Using the unnamed code with PBEsol, we vary the strain along [0001] under uniaxial stress for CdHgTeSe (R3m) until its transverse strain comes to -0.30 %, within 0.03 %. The setting can take the values -1, -0.5, +0.5 and +1 %, and runs at intermediate settings are not possible.

At -1 %, the first result is 0.31 %. The current result is too high, and a crystal that is stretched in one direction usually shrinks across it. The search accordingly continues with +0.5 % and obtains -0.16 %. From the last two runs, a linear estimate gives +0.95 %. At +1 %, the closest available setting, the result is -0.31 %. That meets the target of -0.30 % within the tolerance. The search ends after three runs.